Find, with PET-MAD-S 1.6 in UPET 0.3.1, the strain along [010] under uniaxial stress that gives PdPtSi2 (Pmn2_1) a mean nearest-neighbour distance of 2.442 Å within 0.001 Å. Only the settings -3, -1.5, 0, +1.5 and +3 % are available for runs.

Start at 0 %, which gives 2.430 Å.

The current value is too low. As stretching a crystal usually moves its atoms apart, +3 % is the setting to try next. It gives 2.442 Å.

The result is close enough to 2.442 Å, so the search is complete after two runs.